## Finding the thickness of a film with (111) faces that gives CdF2 (fluorite) a target band gap

The task is to find the thickness of a film with (111) faces at which CdF2 (fluorite) has a band gap of 3.11 eV, to within 0.01 eV. The band gap is calculated with PBE in GPAW 26.7.0. Calculations can only be carried out at the following settings: 9.5, 12.7, 15.9 and 19 Å.

We start at 15.9 Å. The result is 3.02 eV. The value lies below the target, but from one run we cannot tell which way to move. A run at 19 Å gives 2.99 eV. The last step went the wrong way, so the next run is at 12.7 Å, on the other side. It gives 3.06 eV. Since the last step helped but fell short, the next run goes further, to 9.5 Å, and gives 3.10 eV. No more runs are needed, since this result is within the tolerance of the target.